Cd3TeSe2 (P3m1), volume per atom. Want 31.57 Å³, within 0.05 Å³. Will scan biaxial strain in the (0001) plane. r2SCAN calculations in the unnamed code. Settings are limited to 0, +1, +2 and +3 %. Other values cannot be run.

Started at 0 %. Result: 30.89 Å³. The result is too low. From physics, stretching a crystal usually gives it more volume. So the search goes to +1 %. It gives 31.25 Å³.

From a straight line through the last two results: about +1.9 %. Nearest setting, +2 %, gives 31.60 Å³. That is within the tolerance. We stop here.